A target longitudinal speed of sound among crystals that contain oxygen

The search covers 13 crystals that contain oxygen. The goal is a longitudinal speed of sound within 0.100 km/s of 4.813 km/s, computed with PBEsol in VASP 6.6.1 for one candidate after another. The candidates and their known mean atomic masses:

```
candidate   structure  mean atomic mass (u)
Mg2HgO3        I4/mmm                  49.5
Li2PtO2          Immm                  48.2
Ba2LiBrO6       Fm-3m                  45.7
CuO         rock salt                  39.8
BaCaNb2O6       Fm-3m                  45.9
Ba2Nb2O7         C2/m                  52.0
Ca2ZrTiO6        P4mm                  31.5
Li6PIO5         F-43m                  21.5
ScIn2Cu3O6      P-3m1                  46.8
Li7BiO6            R3                  25.3
TaAgO3           R-3c                  67.4
Cs2CdSeSO6        R3m                  53.2
CsAgO            Cmcm                  85.6
```

Among crystals that contain oxygen, a higher mean atomic mass has mostly gone with a lower longitudinal speed of sound in earlier results, and the search uses this.

1. We begin with CsAgO. Its longitudinal speed of sound comes out as 2.394 km/s.
2. To raise the value, the next choice has a lower mean atomic mass: Cs2CdSeSO6, with 53.2 u, giving 3.589 km/s.
3. This is too low, so the next candidate has a lower mean atomic mass: CuO, at 39.8 u. It gives 6.016 km/s.
4. A linear estimate from the last two results places the target near a mean atomic mass of 46.4 u. The closest candidate left is ScIn2Cu3O6, at 46.8 u, which yields 5.736 km/s.
5. The last result is above the target, so Ba2Nb2O7 follows, whose mean atomic mass of 52.0 u is higher. It yields 4.165 km/s.
6. A straight line through the two latest results reaches the target at a mean atomic mass near 49.9 u. Mg2HgO3 has the closest mean atomic mass of the remaining crystals, 49.5 u, and yields 5.439 km/s.

No untried candidate has a mean atomic mass between 49.5 u and 52.0 u, which is where the results and the search rule place the wanted crystal. The search therefore stops here. Of all results, the one for Mg2HgO3 came closest, with 5.439 km/s.